**Finding the biaxial strain in the (001) plane that gives PbO2 (Pa-3) a chosen volume per atom**

Using r2SCAN in VASP 6.6.1, I searched for the biaxial strain in the (001) plane at which PbO2 (Pa-3) has a volume per atom of 13.08 Å³, with a tolerance of 0.01 Å³. Because the available runs cover just -1, -0.5, 0, +0.5 and +1 %, the question can only be answered to the resolution of these settings.

At 0 %, the first calculation gives 12.96 Å³. It is known that stretching a crystal usually gives it more volume. As the result up to this point was too low, this pointed towards +0.5 %, which gave 13.02 Å³. A linear estimate from the last two runs puts the target at roughly +1.00 %, so the next run was at +1 %, the closest setting available. It gives 13.08 Å³. As this falls within the tolerance, no further runs were needed.